**Searching crystals of space group P3m1 for a wanted minimum optical phonon frequency**

Using MACE-MPA-0 in MACE, candidates among 14 crystals of space group P3m1 are calculated one by one until one has a minimum optical phonon frequency within 3.0 cm⁻¹ of 147.5 cm⁻¹.

Given data: the bulk modulus of every candidate, taken from earlier calculations.

```
candidate	bulk modulus (GPa)
GeSnPb7C7	66.53
TaGaN2	171.42
TaSi5C6	205.49
VWCN	343.14
V3CrMoN5	284.88
In3CoCu	86.85
Co7Ag2Sn3	110.00
AlGa4InP6	79.24
Ta3NbN4	226.77
Ti2TaWN4	332.83
Al7Si7Ge2	57.33
TaW2CN2	315.53
AlAuSe2	47.40
ZrWN	197.05
```

Earlier results for crystals of space group P3m1 show that those with a higher bulk modulus mostly have a higher minimum optical phonon frequency. This guides the choice of the next candidate.

The first candidate is GeSnPb7C7, with a minimum optical phonon frequency of 13.3 cm⁻¹.

To bring the value up, VWCN is taken next, since its bulk modulus is higher (343.14 GPa). The result is 146.9 cm⁻¹.

The search therefore ends here, after two runs, with the crystal that reaches 147.5 cm⁻¹.